# Finding the strain along [001] under uniaxial stress that gives Ni3IrSi2Ge2 (Pm) a chosen mean nearest-neighbour distance

Here the task is to find the strain along [001] under uniaxial stress that brings the mean nearest-neighbour distance of Ni3IrSi2Ge2 (Pm) to 2.3354 Å, with a tolerance of 0.0005 Å. The runs are done with PBEsol in VASP 6.6.1. Keep in mind that the only settings I am able to compute are -2.4, -1.2, 0, +1.2 and +2.4 %.

The first run, at -2.4 %, gives 2.3261 Å. I have a value that is too low. Because stretching a crystal usually moves its atoms apart, the next setting to try is -1.2 %, and it yields 2.3279 Å.

Drawing a straight line through the last two results, I expect the target near +3.8 %. I take the closest available setting, +2.4 %, and get 2.3355 Å. That meets the target 2.3354 Å within the tolerance, and I stop.